The question here is which of 11 crystals of space group R-3 has a band gap of 1.786 eV, within 0.100 eV. I calculated the band gap for one candidate at a time with LDA in GPAW. Earlier calculations provide the following values of the volume per atom for the candidates.

| candidate | volume per atom (Å³) |
|---|---|
| MgTiB2O6 | 8.8 |
| CdPtH6 | 8.6 |
| Ti3SiO8 | 8.8 |
| Li2VSbO6 | 9.5 |
| VOF | 10.1 |
| CuAuSn2 | 19.8 |
| TeSO6 | 9.2 |
| ZnGeO3 | 9.6 |
| LuMo6S8 | 16.8 |
| MgGeSe3 | 21.6 |
| Li2SbPO6 | 8.6 |

Among crystals of space group R-3, a larger volume per atom has mostly gone with a smaller band gap in earlier results. This guided the choice of candidates. A first calculation for LuMo6S8 gave 0.000 eV. With the result too low, a smaller volume per atom was called for, and Li2VSbO6 (9.5 Å³) came next, giving 1.845 eV. This crystal is the one that was sought, and the search ended after two runs.